## Tuning the film height of BiSbSe3 (single layer) through the strain along a shortest lattice vector under uniaxial stress

My goal was a film height of 7.023 Å for BiSbSe3 (single layer), within 0.005 Å, by adjusting the strain along a shortest lattice vector under uniaxial stress. I did the calculations in GPAW at the PBE level. The settings available to me are -2, -1, 0, +1 and +2 %, and nothing in between.

The first calculation was at 0 %. It came out at 6.971 Å. Since the value was too low and one run says nothing about the direction, I checked +2 % too and found 6.920 Å. Following a straight line through the last two results, I expected the target near -2.0 %. So I tried -2 %, the nearest setting, and got 7.024 Å. Close enough to the target, so I stopped here.